Search among crystals of space group P3m1 for a given maximum zone-centre phonon frequency without LO shift

The aim is to find which of 11 crystals of space group P3m1 has a maximum zone-centre phonon frequency without LO shift of 689.28 cm⁻¹, within 20.00 cm⁻¹. The maximum zone-centre phonon frequency without LO shift is calculated for one candidate at a time with PBEsol in the unnamed plane-wave code. The volume per atom of each candidate is known from earlier calculations and is listed below.

| candidate | volume per atom (Å³) |
|---|---|
| ZnHgTeSe | 28.24 |
| Al2GaB3N6 | 8.31 |
| HfTiAsC | 14.39 |
| AlGa3P4 | 20.20 |
| HfAlCN | 11.02 |
| GaIn2As3 | 26.36 |
| AlGa2InP4 | 21.45 |
| Al6Sb3As2P | 25.47 |
| GaIn3AsN3 | 16.97 |
| AlGaIn4Sb6 | 32.66 |
| AlGa5Sb6 | 28.64 |

The candidates are crystals of space group P3m1. For such crystals of space group P3m1, earlier results link a larger volume per atom with a lower maximum zone-centre phonon frequency without LO shift in most cases. The choice relies on this link. HfTiAsC is calculated first and gives 590.63 cm⁻¹. The result is too low, so the next candidate has a smaller volume per atom: HfAlCN, at 11.02 Å³. It gives 660.00 cm⁻¹. Fitting a straight line to the last two points gives a target volume per atom near 9.60 Å³. Al2GaB3N6, with 8.31 Å³, is the nearest candidate left and gives 1205.32 cm⁻¹. Result of the search: no match. To meet the target of 689.28 cm⁻¹, the wanted crystal should have a volume per atom between 8.31 Å³ and 11.02 Å³, judging from the computed values and the rule used to choose candidates. No untried candidate lies in this range. The best result was 660.00 cm⁻¹, for HfAlCN.